At what biaxial strain in the (100) plane does the density of Si3Ge (Fmm2) come to 2.67 g/cm³ within 0.01 g/cm³? I determined this with GFN1-xTB calculations in tblite. The available runs cover -2, -1, 0, +1 and +2 % and nothing in between.

My first calculation is at 0 %. It gives 2.75 g/cm³. With the value too high, I used what is known from physics: stretching a crystal usually lowers its density. That pointed me to +1 %, and the run gave 2.71 g/cm³. A straight line through the last two runs reaches the target at about +2.0 %. The nearest setting available is +2 %, which gives 2.67 g/cm³. That is close enough, so no further runs were needed.

Each run discussed in this entry appears in the following table, in the order it was made.

| strain (%) | density (g/cm³) |
|---|---|
| 0 | 2.75 |
| 1 | 2.71 |
| 2 | 2.67 |